Which of these 14 crystals that contain silicon has a density of 5.1 g/cm³, within 0.2 g/cm³? We calculate the density one candidate at a time, using r2SCAN in GPAW. The search starts from the known mean atomic mass of each crystal, listed here.

| candidate | mean atomic mass (u) |
|---|---|
| PdPtSi2 (Pmn2_1) | 89 |
| SrPd2Si2 (I4/mmm) | 71 |
| Co3Ni2Si10 (Immm) | 38 |
| TiNbSi2Ge2 (F222) | 57 |
| SiGe3 (P-4m2) | 61 |
| W2MoSi4Ge2 (C2/m) | 80 |
| Co2NiRuSi8 (Cmmm) | 42 |
| SiGe7 (R3) | 67 |
| SiGe3 (Cm) | 61 |
| Zr3WSi2Ge2 (Pm) | 82 |
| TaSiC (P3_212) | 74 |
| HfV2SiC4 (P3m1) | 45 |
| PdPt3Si2Ge2 (Pm) | 112 |
| TiVSi4 (P2/c) | 35 |

Earlier results on crystals that contain silicon are used here. In that group, the density is mostly higher where the mean atomic mass is higher.

1. The first run is on PdPt3Si2Ge2. It gives 11.8 g/cm³.
2. Above target. Next candidate: TiNbSi2Ge2, whose mean atomic mass is lower at 57 u. Result: 6.3 g/cm³.
3. A straight line through the last two results puts the target at a mean atomic mass of about 45 u. Of those left, HfV2SiC4 comes nearest (45 u). It gives 6.1 g/cm³.
4. Too high, so we look for a lower mean atomic mass. TiVSi4 has 35 u. It gives 4.4 g/cm³.
5. By a straight line through the last two results, the target lies near 39 u in mean atomic mass. Co3Ni2Si10 is closest at 38 u. It gives 5.0 g/cm³.

This crystal fits the target 5.1 g/cm³. The search ends here, after five runs.